There are 13 films that contain antimony to choose from. The aim is an electron affinity of 4.49 eV, within 0.03 eV. Candidates are calculated one after the other with r2SCAN in VASP 6.6.1. The structures used here come from an earlier relaxation with PBE. Earlier calculations give the band gap for every candidate. The following table lists them.

```
candidate             crystal structure                    film  band gap (eV)
Ga2InSb2As(11-20)                  P3m1                   8.8 Å          0.990
Ge6Sb2N4O3(110)                       –  9 Å, Sb at the surface          0.524
Ga2SbP(110)                           –   9 Å, P at the surface          0.525
CoSbS(100)                       Pmn2_1                   3.6 Å          0.334
Al5GaSb6(010)                        Cm                  13.2 Å          0.947
Al2Ga2BiSb2As(11-20)                  –  9 Å, As at the surface          0.888
GaIn2SbP2(11-20)                   P3m1                   6.4 Å          0.717
In2SbP(110)                           –   9 Å, P at the surface          0.664
Al2In2SbP3(11-20)                     –  8 Å, Sb at the surface          1.606
Sn2Sb2Se5(010)                       Cm                   8.9 Å          0.225
CaZn2Sb2(10-11)                   P-3m1                   3.5 Å          1.019
In3SbAsP(100)                      Imm2                  11.1 Å          0.699
B2SbP(11-20)                       P3m1                   3.5 Å          0.988
```

Earlier results for films that contain antimony show a pattern. Those with a larger band gap mostly have a smaller electron affinity. This guides the choice of candidates.

First, Al2In2SbP3(11-20) is calculated. Its electron affinity is 3.78 eV. The result lies below the target. We therefore turn to a crystal with a smaller band gap: Al5GaSb6(010), at 0.947 eV. Its value is 4.05 eV. The value is too low. A smaller band gap is called for, so Ge6Sb2N4O3(110) comes next (0.524 eV). The result is 4.52 eV. This crystal meets the requirement, and the search ends.